For CoIrRu2 (P3m1), the question was at which biaxial strain in the (0001) plane its density would equal 14.261 g/cm³, to within 0.030 g/cm³. Runs with PBE in the unnamed plane-wave code were made to answer it. Only the settings -1, 0, +1 and +2 % were available for the runs.

The first value obtained, at 0 %, was 14.065 g/cm³. At this stage the result was too low. It is known that stretching a crystal usually lowers its density, so the search moved to −1 %. There the value was 14.264 g/cm³. The search was therefore finished, having reached 14.261 g/cm³ within the tolerance.